Target band gap of AlGaCu2O4 (P-3m1) and the biaxial strain in the (0001) plane that yields it

This section determines the biaxial strain in the (0001) plane that gives AlGaCu2O4 (P-3m1) a band gap of 1.336 eV, within 0.004 eV, from PBEsol calculations in VASP. The available settings are limited to -0.8, 0, +0.8 and +1.6 %.

A first run at 0 % gives a value of 1.365 eV. The result lies above the target, so we probe +0.8 % to see which way the value moves. This run gives 1.334 eV. This satisfies the tolerance, and the search concludes. An interpolation between the runs places exactly 1.336 eV at about +0.748 %.